The question is at which biaxial strain in the (0001) plane the maximum zone-centre phonon frequency without LO shift of GaInO3 (R-3) comes to 618.11 cm⁻¹, within 2.00 cm⁻¹. The runs use SevenNet-l3i5+D3(BJ) in SevenNet. The choice of setting is limited to -2, -1, 0, +1 and +2 %.

Start at 0 %. The run gives 630.31 cm⁻¹. The result lies above the target. A second run at +2 % is needed to find the direction. It gives 605.94 cm⁻¹.

The last two runs define a straight line. It meets the target near +1.0 %. The closest setting is +1 %, which gives 618.01 cm⁻¹. This is within the tolerance. The search ends.